**Finding the pressure that sets the change in volume per atom of MoB2 (P6/mmm)**

For MoB2 (P6/mmm), the pressure is changed until the change in volume per atom is -3.759 %, within 0.200 %. All runs are done with PBE in GPAW. Only the values 4, 8, 12 and 16 GPa can be sampled in the calculations.

A first run at 16 GPa yields -4.703 %. Run one used the outermost setting, and the value came out too low. The remaining settings are all on one side. The search moved to 12 GPa. This run gave -3.628 %. This is within the tolerance of the target. The search ends here.